Searching among films with (110) faces for a given minimum direct gap

In this exercise, the minimum direct gap of 10 films with (110) faces is calculated candidate by candidate with r2SCAN in the unnamed code, until one is found at 3.62 eV within 0.10 eV. We begin from the values of mean nearest-neighbour distance found in earlier calculations, which are given for each candidate in the table.

| candidate | crystal structure | film | mean nearest-neighbour distance (Å) |
|---|---|---|---|
| InAgSe2(110) | I-42d | 6.4 Å | 2.557 |
| MgZn2O3(110) | Cmc2_1 | 9.7 Å | 1.913 |
| InAs(110) | zinc blende | 8.7 Å | 2.624 |
| YSc2N3(110) | I4/mmm | 4.6 Å | 2.165 |
| Ba3ZnN2O(110) | P4/mmm | 11.5 Å | 2.259 |
| TaAgS3(110) | Cmcm | 13.0 Å | 2.447 |
| ScTaO4(110) | P2/c | 11.0 Å | 1.908 |
| BaSe(110) | rock salt | 6.9 Å | 3.254 |
| ScN(110) | zinc blende | 6.8 Å | 2.035 |
| Si2N2O(110) | Cmc2_1 | 9.4 Å | 1.646 |

Earlier results for films with (110) faces show that those with a larger mean nearest-neighbour distance mostly have a smaller minimum direct gap. This guides the choice of the next candidate. We begin with Ba3ZnN2O(110), for which the calculation gives 0.69 eV. The result falls short of the target. We therefore turn to Si2N2O(110), whose mean nearest-neighbour distance is smaller at 1.646 Å, and obtain 4.44 eV. From a linear estimate based on the last two results, the target should lie at a mean nearest-neighbour distance of about 1.780 Å. The nearest candidate left is ScTaO4(110) (1.908 Å), which gives 3.81 eV. The last two results suggest, on a straight line, a mean nearest-neighbour distance of about 1.987 Å. We therefore calculate ScN(110), whose mean nearest-neighbour distance of 2.035 Å is the closest remaining, and obtain 2.11 eV. Assuming a straight-line relation between the last two results, we arrive at a mean nearest-neighbour distance of about 1.922 Å. Taking MgZn2O3(110), at 1.913 Å the nearest remaining, we find 2.39 eV. The closest result of the search was 3.81 eV, obtained for ScTaO4(110). It does not complete the exercise, however. The rule applied throughout, combined with the results so far, confines the wanted mean nearest-neighbour distance to the interval from 1.908 Å to 1.913 Å, and no untried candidate has a value there. After five runs, the search is ended without a crystal being found.